At what biaxial strain in the (0001) plane would the maximum atomic spin moment of Ta8NiC4S8 (R-3m) reach 0.45 μB, within 0.01 μB? Calculations with PBEsol in VASP were used to find out. Only a fixed set of settings was available for the simulations: -0.5, 0, +0.5 and +1 %.

The initial run was made at −0.5 % and gave 0.38 μB.

Since the first run, at one end of the settings, had landed too low, the remaining candidates all lay on one side of it. The calculation at +0.5 % followed and returned 0.51 μB.

Fitting a straight line to the last two runs gave an estimate of about +0.04 %. The closest available setting was 0 %, and it yielded 0.45 μB.

This matched 0.45 μB closely enough, and the search was complete.